At which biaxial strain in the (100) plane does the density of Sr3SiO (Imma) come to 4.050 g/cm³, within 0.005 g/cm³? This is determined below with PBEsol in Quantum ESPRESSO. The settings considered here are restricted to -0.5, 0, +0.5 and +1 %.

A first calculation at 0 % gives 4.113 g/cm³.

It is known that stretching a crystal usually lowers its density. With the current value too high, the calculation was therefore repeated at +1 %, which yielded 4.051 g/cm³.

The result is therefore sufficiently close to the target of 4.050 g/cm³, and no further runs were needed.